Which of 10 crystals of four elements has a mean nearest-neighbour distance of 2.35 Å, within 0.02 Å? This is answered by calculating the mean nearest-neighbour distance of one candidate at a time, with PBEsol in VASP 6.6.1.

For every candidate, the mean atomic mass is already known. It is given in the following table.

\begin{tabular}{lrr}
\hline
candidate & structure & mean atomic mass (u) \\
\hline
Ga4InSb4P & Cm & 91.2 \\
Zn3PtSiS2 & R-3m & 69.1 \\
La2FeCoSi2 & P-4m2 & 74.8 \\
Rb2Sn2Pb2O7 & P-3 & 71.9 \\
CuRuBC & Amm2 & 46.9 \\
CoNi2Pd3Si3 & P3m1 & 64.4 \\
TiCoNi2Si8 & Cmmm & 37.4 \\
Ni6Ag2BiSb & Pmm2 & 89.9 \\
MgCd2TeSe2 & Cmc2\_1 & 89.1 \\
Ca2Cd6SiGe & P4mm & 85.5 \\
\hline
\end{tabular}

Within crystals of four elements, previous results show a link between the two properties: a higher mean atomic mass mostly means a larger mean nearest-neighbour distance. The next candidate is chosen with this in mind.

The search begins with Ga4InSb4P, which gives 2.56 Å. To bring the result down, the search picks a crystal with a lower mean atomic mass: La2FeCoSi2 (74.8 u). It gives 2.54 Å. That is above the target. The next candidate therefore has a lower mean atomic mass: CoNi2Pd3Si3, at 64.4 u, which gives 2.30 Å. By a linear estimate from the last two results, the target corresponds to a mean atomic mass near 66.6 u. The closest remaining candidate is Zn3PtSiS2 (69.1 u), which yields 2.36 Å. It matches the target of 2.35 Å, so the search ends here.